Sequential PET-OMat-S calculations in UPET are used to identify, among 10 crystals of space group I-4m2, a crystal with a shear modulus of 29 GPa within 2 GPa.

Earlier calculations give the mean nearest-neighbour distance of each candidate:

```
candidate   mean nearest-neighbour distance (Å)
TaSi2C3                                    1.94
CaCoNiSn2                                  2.69
CaCoPdP2                                   2.47
Si6SnC7                                    1.92
HfTiCoSi2                                  2.47
Ga2InBi3                                   2.84
CaFeCoSb2                                  2.66
Ge4C                                       2.27
Zn4BeSe5                                   2.42
Al2AgAsSe2                                 2.49
```

Among crystals of space group I-4m2, previous calculations indicate that those with a larger mean nearest-neighbour distance mostly have a lower shear modulus, which is used to select the next candidate.

1. Initial candidate: HfTiCoSi2, with 50 GPa.
2. The next candidate, CaCoNiSn2, has a larger mean nearest-neighbour distance of 2.69 Å, chosen because the last result was too high. Its result is 9 GPa.
3. From a linear fit to the last two results, the target corresponds to a mean nearest-neighbour distance near 2.58 Å. CaFeCoSb2, at 2.66 Å, is calculated next: 28 GPa.

The target of 29 GPa is met by CaFeCoSb2, with 28 GPa, after three runs in total.